# Locating a desired maximum zone-centre phonon frequency without LO shift among crystals of space group P6_3/mmc

Which of 12 crystals of space group P6_3/mmc has a maximum zone-centre phonon frequency without LO shift of 612 cm⁻¹, within 20 cm⁻¹? Candidates were calculated one after another with PBEsol in the unnamed plane-wave code. Earlier calculations provide the mean nearest-neighbour distance for every candidate, as given below.

\begin{tabular}{lr}
\hline
candidate & mean nearest-neighbour distance (Å) \\
\hline
MoB2 & 1.9300 \\
LiGePb & 2.9419 \\
Nb2GaC & 2.3290 \\
BaPdS3 & 2.5617 \\
Rb3Cr2Cl9 & 2.5421 \\
ScP & 2.6293 \\
Ti2AlB & 2.3540 \\
AlAgO2 & 1.9621 \\
Co & 2.4437 \\
Hf2GaC & 2.4173 \\
CuScO2 & 1.8853 \\
Zr2GaC & 2.4511 \\
\hline
\end{tabular}

The choice of the next candidate was based on earlier results for crystals of space group P6_3/mmc, in which a larger mean nearest-neighbour distance mostly accompanies a lower maximum zone-centre phonon frequency without LO shift.

With BaPdS3 as the first candidate, the maximum zone-centre phonon frequency without LO shift is 339 cm⁻¹.

Next, Ti2AlB was chosen for its smaller mean nearest-neighbour distance of 2.3540 Å, since the previous value was too low. It yields 616 cm⁻¹.

The search among crystals stopped here, with the sought crystal identified after two runs.